The question was at which thickness of a film with (010) faces the mean nearest-neighbour distance of WMo (Cmmm) reached 2.5897 Å, within 0.0060 Å. It was answered with PBE calculations in the unnamed plane-wave code. Runs were available for 4.5, 9, 13.5 and 18 Å, and only for these.

The run at 9 Å came first and yielded 2.6795 Å. The value was above the target. With one run only the direction was unknown, so 4.5 Å was tried next, giving 2.5916 Å. With this the target of 2.5897 Å was met within the tolerance, and the search stopped.